Biaxial strain in the (001) plane needed for Al3SbAsP (Cm) to reach a target maximum zone-centre phonon frequency without LO shift

For Al3SbAsP (Cm), the biaxial strain in the (001) plane was sought at which the maximum zone-centre phonon frequency without LO shift equalled 383.9 cm⁻¹ to within 1.0 cm⁻¹. All runs used PBEsol in VASP. No runs could be made outside the settings 0, +1.5, +3 and +4.5 %.

The search started at 0 %, which gave 413.1 cm⁻¹. The initial setting was at one end of the range, and the result was too high. All remaining candidates lay on one side of it. The next run used +1.5 % and gave 403.4 cm⁻¹.

The last two runs, joined by a straight line, indicated about +4.5 %. At +4.5 %, the closest available, the result was 383.7 cm⁻¹. The result met the target of 383.9 cm⁻¹ within the tolerance, so no further runs were made.